At which pressure does the density of Ga2In2Se3S (P3m1) reach 5.14 g/cm³, within 0.02 g/cm³? This is determined here through r2SCAN+D3(BJ) calculations in VASP 6.6.1. Calculations are available only at the following settings: 0, 0.5, 1 and 2 GPa.

Starting at 0 GPa, the value obtained is 5.06 g/cm³.

At this stage the result is too low. It is known that pressure raises the density. The search therefore moves to 1 GPa, where the value is 5.23 g/cm³.

A linear estimate from the last two results places the target near 0.47 GPa. At 0.5 GPa, the closest setting available, the value is 5.15 g/cm³.

The value is sufficiently close to the target of 5.14 g/cm³, and the search is complete after three runs.